The question for InGaZnO4 (R3m) is at which biaxial strain in the (0001) plane its volume per atom reaches 12.28 Å³, within 0.02 Å³. We are answering it with CHGNet 0.3.0 calculations in the chgnet package. We can carry out the calculations at -2, -1, 0, +1 and +2 %, and at no other settings.

We started at 0 % and got 12.17 Å³.

Our current value is too low, and stretching a crystal usually gives it more volume. That tells us which side to search, so the next setting was +1 %, giving 12.29 Å³. This meets the target of 12.28 Å³ within the tolerance, and the search is finished.